The question for MgCu3O4 (P-43m) is at which pressure its mean nearest-neighbour distance reaches 1.9100 Å, within 0.0030 Å. We are answering it with PBE calculations in Quantum ESPRESSO. Runs are only possible at 0, 4, 8, 12 and 16 GPa.

First up is the run at 8 GPa, which gives 1.9377 Å.

Our current value is too high, and pressure usually brings the atoms closer together. That tells us which side to search, so the next setting was 16 GPa, giving 1.9089 Å.

We are now within the tolerance of the target, so no further runs are needed. In total the search took two runs.

For exactly 1.9100 Å, interpolation between the runs gives a setting of about 15.69 GPa.